At which shear strain ε_xy does the band gap of BN (zinc blende) reach 4.79 eV, within 0.01 eV? We answer this with r2SCAN calculations in the unnamed code. Calculations are available only at 0, +0.29, +0.57, +0.86, +1.14, +1.43, +1.71 and +2 %.

At 0 %, the result is 5.00 eV. An end setting was tried first, and its result exceeded the target. Settings on one side are left, so +0.57 % is run next, yielding 4.97 eV. Continuing beyond the last setting to +1.14 % gives 4.91 eV. A straight line through the last two runs reaches the target at about +2.28 %. The nearest available setting, +2 %, gives 4.80 eV. This is within tolerance, and the search ends.